To identify a crystal with a mean nearest-neighbour distance of 2.353 Å (tolerance 0.010 Å) among 8 crystals that contain gallium, candidates were calculated sequentially with MS0 in VASP 6.6.1.

Candidates and their known mean atomic masses:

| candidate | structure | mean atomic mass (u) |
|---|---|---|
| LuGaO3 | R-3c | 58.54 |
| Ga2In2Sb3As | R3m | 101.16 |
| AgGaS2 | I-42d | 60.43 |
| Ga2TeS2 | I4_1md | 66.23 |
| Ga2In2AsP3 | R3m | 67.12 |
| LaGaO3 | R-3c | 51.33 |
| GaB2SbP2 | P3m1 | 45.84 |
| GaMo2C | P6_3/mmc | 68.41 |

The selection uses a trend from earlier results for crystals that contain gallium: where the mean atomic mass is higher, the mean nearest-neighbour distance is mostly larger.

The search starts with GaB2SbP2, which gives 2.116 Å.

The result falls short of the target. The next candidate has a higher mean atomic mass: Ga2TeS2 (66.23 u), which gives 2.352 Å.

The crystal therefore matches the target, and no further candidates are needed.